The task is to find which of 11 crystals that contain carbon has a density of 6.09 g/cm³, within 0.30 g/cm³. For this, the density of one candidate after another is calculated with PET-OMat-S, using UPET. For all candidates, the mean atomic mass is known in advance. It is given in the table below.

| candidate | structure | mean atomic mass (u) |
|---|---|---|
| Pb3C | P-4m2 | 158 |
| In5C3N | P6_3mc | 69 |
| Ti3Al2Mo3C4 | P-3m1 | 44 |
| Ti4V2CN | P-3m1 | 40 |
| Mg2CdC3N6 | C2/m | 23 |
| Ti2MoCN2 | I4mm | 39 |
| TaWSiC | R3m | 101 |
| Ti2NbCN2 | I4mm | 38 |
| Ta2C | CdI2 type | 125 |
| YPdC2 | Amm2 | 55 |
| Si7PbC8 | P3m1 | 31 |

Among crystals that contain carbon, a higher mean atomic mass has mostly been found together with a higher density in earlier results. The search is guided by this rule.

To begin with, the density of Ti2MoCN2 is calculated. It is 6.41 g/cm³.

This result is too high, so a crystal with a lower mean atomic mass is chosen next: Ti2NbCN2, whose mean atomic mass is 38 u. It gives 6.11 g/cm³.

This crystal is therefore the one that was looked for, and the search is complete.